Let me now determine at which biaxial strain in the (10-10) plane the mean nearest-neighbour distance of SiO2 (P6_222) equals 1.609 Å to within 0.001 Å. I calculate it with r2SCAN, running VASP 6.6.1. I can only run the calculation at -1.2, 0, +1.2 and +2.4 %, so I will restrict the search to these settings.

At -1.2 % I obtain 1.604 Å. I have a value that is too low. Because stretching a crystal usually moves its atoms apart, the next setting to try is 0 %, and it yields 1.609 Å. This is close enough to the target of 1.609 Å, and the search ends after two runs.